Adjusting the biaxial strain in the (001) plane to set the volume per atom of ZrHf2Ti2N5 (Imm2)

The search concerned ZrHf2Ti2N5 (Imm2): at which biaxial strain in the (001) plane would its volume per atom be 10.99 Å³, within 0.02 Å³? It was carried out with vdW-DF-cx in SIESTA. No settings other than 0, +1, +2 and +3 % could be used for the runs.

The first run, at 0 %, gave 10.85 Å³.

Because stretching a crystal usually gives it more volume, and the value up to this point was too low, +1 % was taken as the next setting. It yielded 11.00 Å³.

The result was therefore close enough to the target of 10.99 Å³, and no further runs were made.

By interpolation between the runs, exactly 10.99 Å³ corresponded to about +0.93 %.